This report covers a search for the biaxial strain in the (0001) plane that gives Sc2GaInO6 (R3) a band gap of 3.828 eV within 0.010 eV, based on r2SCAN calculations in VASP. No settings other than 0, +0.5, +1 and +1.5 % can be run.

Run 1 at +1 %: 3.808 eV.
Too low. With one point the trend is unknown, so 0 % is tried next, giving 3.904 eV.
With the target bracketed by 0 % and +1 %, the intermediate setting +0.5 % is chosen. It gives 3.857 eV.
Neither +0.5 % nor +1 % gives a result within tolerance, although the target of 3.828 eV lies between them and no setting exists in between. The better of the two is +1 %, at 3.808 eV. A linear estimate places the target at approximately +0.80 %.

The following table records each of the runs above in the sequence in which they were made.

```
strain (%)	band gap (eV)
1	3.808
0	3.904
0.5	3.857
```